The question for this part of the work was at what share of Se replaced by As the maximum gap near the Fermi level of WSeS (sheet) comes to 1.46 eV, within 0.02 eV. We answered it with PBEsol calculations in GPAW 26.7.0. The calculations could only be carried out at 0, 8.33, 14.29 and 25 %, so the answer has to be read from these settings.

The first run, at 0 %, gave 1.82 eV. Since the first result was too high and had come from a setting at the edge of the range, every remaining candidate lay on a single side of it. The search moved to 14.29 %, and this run gave 1.70 eV. That step was in the right direction but fell short, and going on to 25 % gave 1.47 eV. Since this is within the tolerance, the search was complete.